# Search over strain along [0001] under uniaxial stress for a target maximum atomic spin moment of ScMn2BiO6 (R3)

The target was a maximum atomic spin moment of 4.34 μB, within 0.01 μB, for ScMn2BiO6 (R3), to be reached by choosing the strain along [0001] under uniaxial stress. The calculations were done with PBE0 in VASP. The structures used here had first been relaxed with PBEsol. Runs were possible only at 0, +1.2, +2.4 and +3.6 %.

At 0 %, the first result was 4.25 μB. Because the first run had already used an extreme setting and its value was too low, the search could only move in one direction. The next run used +2.4 %, which gave 4.31 μB. A linear estimate from the last two runs put the target at about +3.6 %, so the next run was at +3.6 %, the closest setting available. It gave 4.34 μB. Since this lay within the tolerance, the search was complete.